Here is a search problem. For RbF (rock salt), at which biaxial strain in the (111) plane does the volume per atom come to 22.19 Å³ within 0.02 Å³? The runs use PBEsol in Quantum ESPRESSO. Only the settings 0, +0.8, +1.6 and +2.4 % are open to us, so we work with these.

At 0 %, the first calculation gives 22.03 Å³.

The current value is too low, and stretching a crystal usually gives it more volume. Both together point to +0.8 % as the next setting. Running it gives 22.20 Å³.

This meets the target of 22.19 Å³ within the tolerance, which took two runs in all.

For the record, interpolation between the runs puts exactly 22.19 Å³ at roughly +0.753 %.